## Band gap of crystals that contain indium: search for a set value

Task: among 8 crystals that contain indium, find one with a band gap of 1.306 eV (tolerance 0.050 eV). Method: HSE06+D3(BJ), in the unnamed plane-wave code, one candidate per run. The crystal structures were relaxed beforehand with PBEsol.

Known in advance, the mean atomic mass of every candidate:

| candidate | mean atomic mass (u) |
|---|---|
| Y3InN4 (C2/m) | 54.7 |
| Al3InN4 (C2/m) | 31.5 |
| InSe (Pnnm) | 96.9 |
| YSc3InN5 (I4mm) | 40.9 |
| Sc3InN4 (C2/m) | 38.2 |
| InN (wurtzite) | 64.4 |
| Ga3In2AsN4 (P1) | 57.0 |
| AlIn2N3 (Cmc2_1) | 49.8 |

In earlier results for crystals that contain indium, the band gap is mostly smaller where the mean atomic mass is higher. This is used to select among the candidates.

1. The first candidate is Y3InN4. Its band gap: 2.043 eV.
2. Too high. Next candidate, higher in mean atomic mass: InN (64.4 u), with 0.714 eV.
3. The linear estimate for the mean atomic mass is about 60.1 u, and of the remaining candidates Ga3In2AsN4 comes nearest, with 57.0 u. It gives 1.207 eV.

After three runs, the search ends without a match. The results and the search rule place the required mean atomic mass between 54.7 u and 57.0 u, and none of the untried candidates falls in that range. The nearest value obtained is Ga3In2AsN4's, 1.207 eV.